## Maximum zone-centre phonon frequency without LO shift across crystals that contain cobalt: a screening study

Using MACE-MPA-0 in MACE, candidates from 11 crystals that contain cobalt are calculated one after another to find a maximum zone-centre phonon frequency without LO shift of 278 cm⁻¹, within 10 cm⁻¹.

From earlier calculations, the mean nearest-neighbour distances of the candidates are as follows.

```
candidate,mean nearest-neighbour distance (Å)
Ti3Co3Si2Pb (P-62m),2.39
CoNiRuSi6 (Imm2),2.34
NbCo6Mo (P-6m2),2.50
Be2CoNi (Heusler),2.25
FeCo3Pt4 (P-4m2),2.61
TiNbCo6 (P4/mmm),2.55
CoAg (WC type),2.72
Co2NiRuSi8 (Cm),2.33
Co6PtRuC2 (P4/mmm),2.03
Cr2CoAuO4 (C2/m),2.00
Co7PtSiGe7 (Cm),2.34
```

For crystals that contain cobalt, earlier results point to a link: a larger mean nearest-neighbour distance usually comes with a lower maximum zone-centre phonon frequency without LO shift. The search uses this as a guide.

A first calculation, for Co7PtSiGe7, yields a maximum zone-centre phonon frequency without LO shift of 322 cm⁻¹.

The value lies above the target, so the search turns to a larger mean nearest-neighbour distance and takes Ti3Co3Si2Pb, at 2.39 Å. This gives 398 cm⁻¹.

Moving away from the target, the result for Ti3Co3Si2Pb goes against the rule of thumb, and the mean nearest-neighbour distance is evidently not all that counts. The search goes on. Since the result is above the target, the next candidate has a larger mean nearest-neighbour distance. The choice is FeCo3Pt4 (2.61 Å), which gives 224 cm⁻¹.

Linear estimation from the last two results suggests a mean nearest-neighbour distance of about 2.54 Å. With 2.55 Å, TiNbCo6 is the nearest candidate left. It yields 275 cm⁻¹.

Thus the crystal being looked for is found after four runs.